Sought: a crystal, out of 11 crystals that contain manganese, whose density is within 0.2 g/cm³ of 8.0 g/cm³. Method: PBE. Program: VASP 6.6.1. One candidate per run.

Candidates and their known mean atomic mass:

| candidate | structure | mean atomic mass (u) |
|---|---|---|
| MnFeNi5Pd | Amm2 | 63.83 |
| NaMnP | P4/nmm | 36.30 |
| MnFePd | Cm | 72.40 |
| Sr2VMnO6 | P4/mmm | 37.71 |
| MnAl4CoNi4 | P4mm | 45.66 |
| Mn2FeCo2 | I4/mmm | 56.72 |
| MnFe2Pd3 | P4/mmm | 80.98 |
| MnFe5O8 | F-43m | 33.01 |
| MnW3 | R-3m | 151.61 |
| MnAl2W | P4/mmm | 73.19 |
| Mn2CuAgAs2 | P2_1/m | 71.86 |

Earlier results for crystals that contain manganese show that those with a higher mean atomic mass mostly have a higher density. This guides the choice of candidates.

MnW3 is taken first. Result: 16.8 g/cm³. Above target, so the next choice is MnFeNi5Pd, with a lower mean atomic mass of 63.83 u. It yields 8.9 g/cm³. The straight line through the two latest results reaches the target near a mean atomic mass of 53.83 u. The nearest candidate left is Mn2FeCo2, at 56.72 u, which gives 8.8 g/cm³. This is too high, so a crystal with a lower mean atomic mass is next: MnAl4CoNi4, with a mean atomic mass of 45.66 u. It gives 6.3 g/cm³. The closest result was that of Mn2FeCo2, 8.8 g/cm³. By the computed values and the search rule, the wanted mean atomic mass lies between 45.66 u and 56.72 u. The list of untried candidates contains none in this range, and the search ends here without a match.